Calculations with PBEsol+D3(BJ) in Quantum ESPRESSO 7.5 are made for one candidate at a time, to find which of 9 crystals of two elements has a band gap of 1.29 eV within 0.10 eV. All calculations were performed on structures relaxed with r2SCAN+D3(BJ).

Known values of the mean atomic mass are given for all candidates in the following table.

| candidate | structure | mean atomic mass (u) |
|---|---|---|
| SnO | P4/nmm | 67.35 |
| CuI | P3m1 | 95.22 |
| BaO | P4/nmm | 76.66 |
| PbO | P4/nmm | 111.60 |
| SrO | P4/nmm | 51.81 |
| CuI | P4/nmm | 95.22 |
| Bi2Se | P-3m1 | 165.64 |
| HgF | wurtzite | 109.79 |
| HgF | I4/mmm | 109.79 |

Earlier results for crystals of two elements indicate that a higher mean atomic mass mostly comes with a smaller band gap, and the candidates are chosen with this in mind.

As the first candidate, Bi2Se is calculated, and its band gap comes out as 0.00 eV. As the value is too low, PbO is calculated next, its mean atomic mass being lower at 111.60 u. The result is 1.20 eV. The crystal sought is thus found after two runs.